# Screening films with (110) faces that contain oxygen for a desired electron affinity

This search covers 12 films with (110) faces that contain oxygen. The target is an electron affinity of 6.43 eV, within 0.20 eV, calculated with r2SCAN+D3(BJ)-ATM in the unnamed code for one candidate at a time. The table below lists the mean nearest-neighbour distance for each candidate, taken from earlier calculations.

```
candidate      crystal structure    film  mean nearest-neighbour distance (Å)
K2O(110)            antifluorite   9.0 Å                                2.644
MoO2(110)               fluorite   8.7 Å                                2.062
IrO2(110)                   Pa-3   3.4 Å                                1.893
BSbO4(110)              I4_1/amd   4.4 Å                                1.599
ZrO2(110)                 P2_1/c  10.9 Å                                2.042
Ca2Ge3O8(110)               C2/m  10.3 Å                                1.876
GeO2(110)                 rutile   6.3 Å                                1.811
Bi2SeO6(110)                Ccce   8.0 Å                                1.885
Mg3Zn2O5(110)             I4/mmm   4.2 Å                                2.096
ThSiO4(110)             I4_1/amd   7.6 Å                                1.753
HfSiO4(110)             I4_1/amd   7.0 Å                                1.714
SnO2(110)                   Pbcn   3.7 Å                                1.970
```

Among films with (110) faces that contain oxygen, a larger mean nearest-neighbour distance has in earlier results mostly gone with a smaller electron affinity. The search makes use of this.

1. The calculation for Ca2Ge3O8(110), the first candidate, gives an electron affinity of 3.09 eV.
2. The value lies below the target. The next candidate has a smaller mean nearest-neighbour distance: BSbO4(110), at 1.599 Å, which gives 6.31 eV.

The target is met by BSbO4(110), with a value of 6.31 eV.